In this example we want to find the strain along [001] under uniaxial stress at which the transverse strain of W2MoSi6 (C222) comes to 0.29 %, within 0.03 %. We answer this with calculations using PBE in VASP. Only -1, -0.5, +0.5 and +1 % are available as settings for the runs, and any answer must be chosen from among them.

To get started, we calculate at -0.5 % and obtain 0.14 %. Because the current value is too low, we need to push it the other way. Here a basic physical fact helps: a crystal that is stretched in one direction usually shrinks across it. Following it, we choose -1 % and obtain 0.28 %. This is close enough to 0.29 % to count as a match, so no further runs are needed. In total we made two runs.